This section determines which strain along a shortest lattice vector under uniaxial stress brings the band gap of Bi2S3 (single layer) to 0.941 eV within 0.020 eV, using PBE in VASP. Calculations are available only at 0, +1.5, +3 and +6 %.

The search starts at 0 %, where the result is 1.097 eV. A value that is too high at the extreme setting of the range leaves only one direction open. The search continued with +1.5 % and obtained 1.041 eV. A straight line through the last two runs reaches the target at about +4.2 %. The nearest available setting is +3 %, which gives 0.936 eV. With this result inside the tolerance, the search is complete.

The table below lists all runs described above in the order in which they were carried out.

| strain (%) | band gap (eV) |
|---|---|
| 0 | 1.097 |
| 1.5 | 1.041 |
| 3 | 0.936 |